Here the question is which of 13 crystals that contain arsenic gives a band gap of 0.716 eV. A deviation of 0.060 eV is allowed. The band gap is calculated candidate by candidate, using PBE in the unnamed plane-wave code. For each candidate, the mean atomic mass is known in advance. It is shown below.

```
candidate,structure,mean atomic mass (u)
In4SbAs2P,Pmm2,95.2
AlInAsP,R3m,61.9
Al5InSbAs3P2,P1,54.9
Ga2SbAs,P-4m2,84.0
Al3Ga3Bi2As4,Cm,84.0
AlAsO4,I-4,27.7
Al2Ga2Sb3As,Fmm2,79.2
Ga3SbAs2,P3m1,80.1
Mg6BiSbAs2,Aem2,62.6
AlGa4In3As8,P3m1,78.1
Al2InAsP2,P3m1,50.9
Al6Sb3As2P,Cm,59.0
Ga5InAsP5,P3m1,57.8
```

Among crystals that contain arsenic, a higher mean atomic mass mostly goes with a smaller band gap. Earlier results show this. We use it to pick the next candidate.

The first calculation is for AlAsO4. It gives a band gap of 4.376 eV.

The result is above the target. A crystal with a higher mean atomic mass is needed. Ga2SbAs has a mean atomic mass of 84.0 u, and it gives 0.000 eV.

The last two results define a straight line. That line meets the target at a mean atomic mass near 74.8 u. So AlGa4In3As8 is next, at 78.1 u. It yields 0.000 eV.

That is too low. So the next crystal should have a lower mean atomic mass. The choice is Mg6BiSbAs2, with a mean atomic mass of 62.6 u. It gives 0.000 eV.

Too low. The next candidate needs a lower mean atomic mass. That is Al2InAsP2, at 50.9 u. Its result is 1.445 eV.

A linear estimate from the last two results gives a mean atomic mass of about 56.8 u. Ga5InAsP5 is nearest among those left. Its mean atomic mass is 57.8 u, and it gives 0.723 eV.

That is close enough to 0.716 eV. So this crystal is the answer. It took six runs.